At what shear strain between [1-100] and [11-20] does the minimum direct gap of Al3AsP2 (P3m1) come to 2.020 eV, within a tolerance of 0.020 eV? Calculations with LDA in GPAW 26.7.0 are used to find out. For this question the available runs cover 0, +2.25, +4.5 and +6.75 % only.

A first calculation at 0 % returns 2.381 eV. Too high at the extreme setting, so the next run moves inward. At +2.25 % the result is 2.279 eV.

By a linear estimate from the last two runs, the target should lie near +8.0 %. Using the closest available setting, +6.75 %, gives 2.010 eV. This result lies within the tolerance, and the search ends.